Exercise: at which biaxial strain in the (100) plane does the mean nearest-neighbour distance of Cd4TeSeS2 (Amm2) reach 2.5932 Å, within 0.0020 Å? Calculations with r2SCAN in VASP answer this. The search is restricted to -1.6, -0.8, 0, +0.8 and +1.6 %, since no other settings can be run.

Run 1, at +0.8 %, gives 2.6153 Å. Because stretching a crystal usually moves its atoms apart, a result that is too high calls for 0 % next. It gives 2.6073 Å. The last two runs, joined by a straight line, meet the target at about -1.41 %. At -1.6 %, the nearest setting, the result is 2.5932 Å. This matches 2.5932 Å within the tolerance, which ends the search.